# Pressure and the volume per atom of CoNi4Si10 (I4/m)

PBEsol calculations in GPAW locate the pressure that gives CoNi4Si10 (I4/m) a volume per atom of 12.72 Å³, within 0.03 Å³. The available runs cover 0, 2.5, 5 and 10 GPa and no settings in between.

We start at 0 GPa and obtain 12.91 Å³. The current result is too high, and pressure lowers the volume per atom. The search therefore tries 2.5 GPa next and obtains 12.73 Å³. That meets the target of 12.72 Å³ within the tolerance, and the search stops.